# TiMoN2 (P-6): finding the share of Mo replaced by Cr that gives a chosen lattice parameter c

Which share of Mo replaced by Cr puts the lattice parameter c of TiMoN2 (P-6) at 5.433 Å, within 0.010 Å? Calculations with PBEsol in VASP 6.6.1 settle it. Runs are only available at 0, 33.3, 66.7 and 100 %.

A first run at 100 % gives 5.332 Å. The value from the first run, at the edge of the available settings, is too low. That leaves one direction only, and 33.3 % gives 5.531 Å. The last two runs, joined by a straight line, put the target near 66 %. The closest available, 66.7 %, gives 5.434 Å. This is within the tolerance, and the search is done.